This entry searches 9 crystals of space group R-3m for a mean nearest-neighbour distance of 2.732 Å within 0.030 Å. Each candidate is calculated in turn with PBE in VASP. Candidates listed with their known mean atomic mass:

```
candidate   mean atomic mass (u)
EuMnO2                     59.72
HfAlC2                     57.37
CaLi4MgSn2                 41.20
Nb2CN                      52.96
MgZn4O5                    36.58
GaBiN2                     76.68
TiNbN2                     42.20
Mn2TeS                     67.38
LaNd                      141.57
```

Within crystals of space group R-3m, earlier data link a higher mean atomic mass with a larger mean nearest-neighbour distance in most cases. This guides the choice, and the rule is not applied beyond crystals of space group R-3m.

First candidate: HfAlC2, giving 2.233 Å.

The result falls short of the target. Next is GaBiN2, whose mean atomic mass is higher at 76.68 u, and it gives 2.307 Å.

Below target, so a higher mean atomic mass is needed. LaNd, at 141.57 u, gives 3.682 Å.

Search result: none. The expected mean atomic mass lies between 76.68 u and 141.57 u, according to the search rule and the values computed so far. None of the untried candidates has a mean atomic mass in this range. The closest value, 2.307 Å, belongs to GaBiN2.